### Search over biaxial strain in the (100) plane for a wanted strain normal to the plane of RhRu (C2/m)

This workflow looks for the biaxial strain in the (100) plane that brings the strain normal to the plane of RhRu (C2/m) to 0.73 %, allowing a deviation of 0.07 %, and answers the question with PBE calculations in VASP 6.6.1. Calculations are limited to a fixed set of settings, namely -1.6, -0.8, +0.8 and +1.6 %.

At +1.6 %, the starting point, the result is -0.73 %. The latest result is too low. The next setting is taken from the side indicated by the fact that a crystal that is stretched in a plane usually gets thinner across it, so the search proceeds to -0.8 %, where the value is 0.37 %.

Drawing a straight line through the two most recent results puts the target near -1.59 %, so the next run uses the closest available setting, -1.6 %, and obtains 0.76 %. The result is within the tolerance, so the workflow accepts it and stops the search.

All of these runs are collected in the following table, in the sequence in which they were carried out.

| strain (%) | normal strain (%) |
|---|---|
| 1.6 | -0.73 |
| -0.8 | 0.37 |
| -1.6 | 0.76 |